The task is to find which of 10 crystals that contain gallium has a band gap of 0.992 eV, within 0.070 eV. The band gap is calculated for one candidate at a time with optB88-vdW in CP2K. Values of volume per atom for each candidate, from earlier calculations, are listed below.

| candidate | structure | volume per atom (Å³) |
|---|---|---|
| GaBP2 | P-4m2 | 16.06 |
| Sc2Al3GaN6 | Cm | 9.76 |
| Al3GaSb3P | R3m | 27.65 |
| GaTlTeS | Fmmm | 27.96 |
| Al3Ga3As4P2 | Cm | 22.80 |
| YAlGaN3 | Cm | 13.10 |
| GaIn3SbAs2P | Pm | 29.27 |
| Al2GaB3As3N3 | P-62m | 16.35 |
| Li2GaPd | F-43m | 14.29 |
| AlGa3As2P2 | Pm | 22.31 |

For crystals that contain gallium, earlier results indicate that a larger volume per atom mostly goes with a smaller band gap. The next candidate is chosen on this basis.

1. The search starts with Al3GaSb3P, which gives 0.348 eV.
2. Since the value is below the target, AlGa3As2P2 is chosen next for its smaller volume per atom of 22.31 Å³. It yields 0.984 eV.

This meets the target of 0.992 eV, so the search ends with this crystal after two runs.